The question is at which strain along [001] under uniaxial stress the mean nearest-neighbour distance of Al4SbAs2P (Pm) reaches 2.4477 Å. A tolerance of 0.0005 Å is allowed. Calculations with PBEsol in GPAW answer it. The available settings are 0, +0.8, +1.6 and +2.4 %. No others can be used.

The first run is at +1.6 %. It gives 2.4550 Å. The value so far is too high. We know that stretching a crystal usually moves its atoms apart. The next setting is therefore +0.8 %. It gives 2.4514 Å.

The linear estimate from the last two runs is about −0.02 %. We run the nearest setting, 0 %. The result is 2.4477 Å. The result is close enough to 2.4477 Å. No further run is needed.